# Screening crystals that contain arsenic for a prescribed transverse speed of sound

Among 12 crystals that contain arsenic, we seek one with a transverse speed of sound of 2.2 km/s within 0.1 km/s. The transverse speed of sound is calculated for one candidate at a time with r2SCAN in the unnamed plane-wave code.

The mean nearest-neighbour distance of each candidate, known from earlier calculations, is listed below.

| candidate | structure | mean nearest-neighbour distance (Å) |
|---|---|---|
| Al2GaSbAs2 | P3m1 | 2.49 |
| NiAs2 | Pa-3 | 2.39 |
| GaIn3Sb2As2 | Fmm2 | 2.61 |
| In2AsP | Pmn2_1 | 2.58 |
| In5AsP3N | Imm2 | 2.47 |
| Al4SbAsP2 | Pm | 2.42 |
| MgZnSi2Sb2As2 | C2 | 2.48 |
| In4As3P | P-43m | 2.60 |
| In5As2P3 | I-4m2 | 2.58 |
| AlIn3As3N | P3m1 | 2.40 |
| AlGaIn2As2P2 | Fmm2 | 2.46 |
| Th4As3P | Im-3m | 3.14 |

Within crystals that contain arsenic, a larger mean nearest-neighbour distance has mostly been found together with a lower transverse speed of sound in previous results, and this observation informs which candidate is examined next.

The initial candidate, AlGaIn2As2P2, returns a transverse speed of sound of 2.9 km/s. The result being too high, the search proceeds to GaIn3Sb2As2, whose mean nearest-neighbour distance of 2.61 Å is larger. It returns 2.2 km/s. This crystal is therefore the one sought, and the search ends after two runs.